Screening crystals that contain germanium by minimum direct gap

Target: a minimum direct gap of 1.221 eV, within 0.100 eV. The candidates are 8 crystals that contain germanium. Their minimum direct gap is calculated one by one with PW91 in SIESTA 5.4.2. Relaxation of the structures was done first, with PBE. The mean atomic mass needs no calculation here. The known values are listed below.

```
candidate           mean atomic mass (u)
Zr2HfGeO8 (Amm2)                      47
Ge2SnTe2Se (Cm)                      100
Si5Ge (P2/m)                          36
Si3Ge3N8 (Pm)                         30
GeO2 (P3_121)                         35
Ge2Bi2Te4S (Cm)                      123
Sc2Ge2Te4S (Cm)                       86
Zr2HfGe3O9 (P-3m1)                    48
```

Earlier results cover crystals that contain germanium. In them, a smaller minimum direct gap usually accompanies a higher mean atomic mass. That trend guides which candidate comes next. A first calculation for Si3Ge3N8 gives 3.134 eV. The result is too high. Next comes Sc2Ge2Te4S, with a higher mean atomic mass of 86 u. Its value is 0.623 eV. This lies below the target. The search moves to a lower mean atomic mass. The candidate is Zr2HfGe3O9 (48 u), and it gives 2.019 eV. The search ends without a match. The results so far and the search rule put the wanted mean atomic mass between 48 u and 86 u. No untried candidate falls in that range. The closest result came from Sc2Ge2Te4S, at 0.623 eV. The search took three runs.